Calculations with SevenNet-l3i5 in SevenNet 0.13.0 were made for one candidate after another, to find among 11 crystals of space group C2/m one with a transverse speed of sound of 2.688 km/s within 0.070 km/s.

Before the search, the volume per atom of each candidate was known from earlier calculations. The values were these.

```json
[
  {"candidate": "Al4CdSnO8", "volume per atom (Å³)": 11.5},
  {"candidate": "In3WMo2O12", "volume per atom (Å³)": 12.7},
  {"candidate": "Sc5Al2Sb7", "volume per atom (Å³)": 25.3},
  {"candidate": "AlInCu2O4", "volume per atom (Å³)": 12.2},
  {"candidate": "MoP2", "volume per atom (Å³)": 14.9},
  {"candidate": "Mg6ZnO7", "volume per atom (Å³)": 9.7},
  {"candidate": "Ca2HfRuO6", "volume per atom (Å³)": 12.5},
  {"candidate": "Zr3Hf2S10", "volume per atom (Å³)": 19.7},
  {"candidate": "ZrTi2TaN4", "volume per atom (Å³)": 10.5},
  {"candidate": "CsSrFe4As4", "volume per atom (Å³)": 20.0},
  {"candidate": "NaCuO2", "volume per atom (Å³)": 12.1}
]
```

For crystals of space group C2/m, earlier results showed that the transverse speed of sound was mostly lower where the volume per atom was larger. The search made use of this.

MoP2 was calculated first and gave 3.220 km/s. A result that high called for a larger volume per atom. The next candidate, Zr3Hf2S10, with a volume per atom of 19.7 Å³, gave 2.663 km/s. This crystal was the one sought, and no further candidates were examined.